**Progress report: searching crystals of the Cu3Au type for a chosen density**

The question is which of 11 crystals of the Cu3Au type has a density of 8.70 g/cm³, within 0.40 g/cm³. We calculate the density with PBEsol+D3 in GPAW 26.7.0, one candidate at a time.

Below is the mean atomic mass of each candidate, which is available before any of the new calculations.

| candidate | mean atomic mass (u) |
|---|---|
| Ti3Sn | 65.6 |
| Fe3Ge | 60.0 |
| Ag3Au | 130.1 |
| MnPt3 | 160.0 |
| Co3W | 90.2 |
| NiPt3 | 161.0 |
| AlCo3 | 50.9 |
| Pt3Sn | 176.0 |
| Ni3Si | 51.0 |
| InAg3 | 109.6 |
| Au3Pd | 174.3 |

Among crystals of the Cu3Au type, a higher mean atomic mass has mostly gone together with a higher density in earlier results. That trend helps decide which candidate to try next.

The search begins with Co3W, with a density of 13.65 g/cm³.

That is too high, so the next candidate should have a lower mean atomic mass. We chose AlCo3, whose mean atomic mass is 50.9 u, and it gives 7.90 g/cm³.

Drawing a straight line through the last two results, we expect the target at a mean atomic mass of roughly 56.4 u. Fe3Ge, with 60.0 u, is the nearest remaining candidate and gives 8.78 g/cm³.

The result lies close enough to 8.70 g/cm³, which makes this crystal the one we wanted. The search ended after three runs.